Exercise: the biaxial strain in the (0001) plane that gives CsBa2AsBr2 (P-6m2) a chosen in-plane stress

The in-plane stress of CsBa2AsBr2 (P-6m2) is to reach 0.7 GPa, within 0.1 GPa, by a suitable choice of biaxial strain in the (0001) plane. Calculations with PBEsol in GPAW find it. We may compute the crystal at -1.5, -0.75, +0.75 and +1.5 % and at no other setting.

Run 1, at +0.75 %, gives 0.3 GPa. So far the result is too low, and more stretching needs more tensile stress. This points to +1.5 %, which gives 0.7 GPa. This matches 0.7 GPa within the tolerance, which ends the search.